# The strain normal to the plane of ZrHfS4 (P-3m1) as a function of biaxial strain in the (0001) plane

Using PET-MAD-S 1.6+D3(BJ) in UPET, we search for the biaxial strain in the (0001) plane that gives ZrHfS4 (P-3m1) a strain normal to the plane of 1.27 %, within a tolerance of 0.10 %. Only the settings -2.4, -1.2, +1.2 and +2.4 % can actually be computed here.

Our first calculation is at +1.2 %, and it gives -0.63 %. So far the result is too low. We know that a crystal that is stretched in a plane usually gets thinner across it. That points us to -1.2 %, and this run gives 0.64 %. The last two runs, joined by a straight line, point to roughly -2.4 %. We take -2.4 %, the nearest option, which gives 1.29 %. That is within the tolerance, so the search ends here after three runs.

The following table gathers the runs discussed above and keeps the order in which they were run.

```json
[
  {"strain (%)": 1.2, "normal strain (%)": -0.63},
  {"strain (%)": -1.2, "normal strain (%)": 0.64},
  {"strain (%)": -2.4, "normal strain (%)": 1.29}
]
```